Search over biaxial strain in the (100) plane for a target density in Al2Ga2SbAsP2 (Cm)

The biaxial strain in the (100) plane is sought at which Al2Ga2SbAsP2 (Cm) has a density of 4.142 g/cm³ (tolerance 0.004 g/cm³). Runs are done with GFN1-xTB in tblite 0.8.0. Runs can only be made at the following settings: -1.5, -1, -0.5 and 0 %.

A first run at -1 % gives a value of 4.111 g/cm³. The result so far is too low, and stretching a crystal usually lowers its density. On that basis the search continues with -1.5 %, which returns 4.140 g/cm³. This is within tolerance of the target, and the search ends.